To locate the biaxial strain in the (0001) plane at which GaSe (P6_3/mmc) attains a maximum zone-centre phonon frequency without LO shift of 307.1 cm⁻¹ within 0.5 cm⁻¹, we performed PBE+D3(BJ) calculations in GPAW 26.7.0 at several settings. Only the settings 0, +0.8, +1.6 and +2.4 % are admissible in the runs, which means that the search proceeds over these values alone.

The search opens with a run at 0 %, which gives 310.1 cm⁻¹. The extreme setting used in the first run produced a value that was too high, which leaves only one side of the range open. The run with +1.6 % follows and gives 303.5 cm⁻¹. Fitting a straight line to the last two results suggests a setting of about +0.73 %. The run at +0.8 %, which is closest to this estimate, gives 306.8 cm⁻¹. This lies within the tolerance around the target of 307.1 cm⁻¹, so the search ends here after three runs.